Among 12 crystals of three elements, we seek a band gap of 3.14 eV, allowing a deviation of 0.20 eV. Calculations with DD-r2SCANH in VASP proceed one candidate at a time. We take the crystal structures from relaxations carried out beforehand with r2SCAN.

The table below gives the known mean atomic mass of each candidate.

\begin{tabular}{lrr}
\hline
candidate & structure & mean atomic mass (u) \\
\hline
CsCd4P3 & P4/mmm & 84.43 \\
TaInPt & half-Heusler & 163.62 \\
YBiO3 & P-3m1 & 69.18 \\
ScGaN2 & C2/m & 35.67 \\
AlAuS2 & R-3m & 72.02 \\
CdCN2 & R-3m & 38.11 \\
Sr6GeO8 & Fm-3m & 48.42 \\
SrAs2O6 & P-31m & 37.05 \\
SrSiO3 & cubic perovskite & 32.74 \\
RbScO2 & P6\_3/mmc & 40.61 \\
ZrAlAu & half-Heusler & 105.06 \\
MgCdTe2 & R3m & 97.98 \\
\hline
\end{tabular}

The choice of the next candidate follows a trend seen in earlier results for crystals of three elements: a higher mean atomic mass mostly comes with a smaller band gap. For MgCdTe2, our first candidate, the calculation yields 2.55 eV. Since the result falls short of the target, the next candidate has a lower mean atomic mass. We take AlAuS2 (72.02 u) and find 2.73 eV. Too low a value calls for a lower mean atomic mass. With 69.18 u, YBiO3 fits, and its calculation yields 3.60 eV. After three runs, the search ends without a match. The results so far, together with the rule that guides the search, place the wanted crystal at a mean atomic mass between 69.18 u and 72.02 u, but none of the untried candidates falls in that range. The closest result belongs to AlAuS2, at 2.73 eV.